At which share of Te replaced by O does the mean nearest-neighbour distance of ZnTe (zinc blende) reach 2.100 Å, within 0.030 Å? Calculations with PBEsol in GPAW answer this. Each candidate setting must come from this list: 0, 25, 75 and 100 %.

Starting at 25 %, we get 2.273 Å.

Too high. To find the direction, we add a run at 75 % and obtain 2.099 Å. This result lies close enough to the target of 2.100 Å, and the search ends after two runs.